Among 9 crystals of space group R-3c that contain oxygen, the search looks for a minimum direct gap of 5.1 eV, within 0.1 eV. Each candidate receives its own calculation with PBE in SIESTA 5.4.2. Before these calculations, a relaxation with r2SCAN fixed the crystal structures.

The candidates and their known mean atomic masses are as follows.

| candidate | mean atomic mass (u) |
|---|---|
| LaGaO3 | 51.33 |
| LuInO3 | 67.56 |
| LaAlO3 | 42.78 |
| ScInO3 | 41.55 |
| AlInO3 | 37.96 |
| LaYO3 | 55.16 |
| GaInO3 | 46.51 |
| Al2O3 | 20.39 |
| CaCO3 | 20.02 |

For crystals of space group R-3c that contain oxygen, earlier results link a higher mean atomic mass to a smaller minimum direct gap in most cases. The choice of the next candidate follows this trend. A calculation for LaYO3, the first candidate, gives a minimum direct gap of 4.3 eV. The value is too low, so GaInO3, with a lower mean atomic mass of 46.51 u, comes next and gives 1.5 eV. The result for GaInO3 moves away from the target, against the rule of thumb, so the mean atomic mass does not settle the matter alone. Since the value lies below the target, the search picks CaCO3, whose mean atomic mass of 20.02 u is lower. It gives 5.1 eV. The search ends here, after three runs, with this crystal as the answer.